## Search over biaxial strain in the (0001) plane for a target minimum direct gap of WS2 (R3m)

The aim is to find the biaxial strain in the (0001) plane at which WS2 (R3m) has a minimum direct gap of 2.58 eV, within 0.04 eV. Each run is an HSE06+D3(BJ) calculation in VASP. Structure relaxation was done separately, with rev-vdW-DF2, before these calculations. Calculations are limited to -2.4, -1.2, 0, +1.2 and +2.4 %.

At 0 %, the result is 2.35 eV.

This is below the target. One run does not show which way to go, so a second run is made at -1.2 %. It gives 2.56 eV.

This matches the target within tolerance. Two runs in total.